## Finding the pressure that gives SiGe (Cm) a target volume per atom

For SiGe (Cm) we ask which pressure gives a volume per atom of 22.5 Å³ within 0.1 Å³. The answer comes from a series of Tersoff calculations carried out in LAMMPS. Only 0, 1, 2 and 3 GPa can be chosen as settings for a run.

The first run, at 2 GPa, gives 21.9 Å³. At this point the value is too low. Recall that pressure lowers the volume per atom. Following this, we move to 1 GPa, which gives 22.1 Å³. That step helped but did not reach the target, so we continue to 0 GPa and get 22.4 Å³. With this, we are within the tolerance of the target, and no further runs are needed.

For reference, all of these runs are collected here in the order they were carried out.

```
pressure (GPa)	volume per atom (Å³)
2	21.9
1	22.1
0	22.4
```